Finding the pressure that gives TiTaNb2Ru4 (Amm2) the wanted lattice parameter c

So here's the problem: for TiTaNb2Ru4 (Amm2), what pressure gives a lattice parameter c of 8.5445 Å, to within 0.0030 Å? We'll work it out with PBEsol calculations in VASP. We can only run the calculation at a fixed set of settings, namely 0, 2, 4 and 6 GPa.

The first run, at 0 GPa, gives 8.5881 Å.

The current value is too high. It is known that pressure usually shortens the lattice parameters. Following that, the next setting is 4 GPa, with a result of 8.5448 Å.

This is close enough to the target of 8.5445 Å, and we can stop.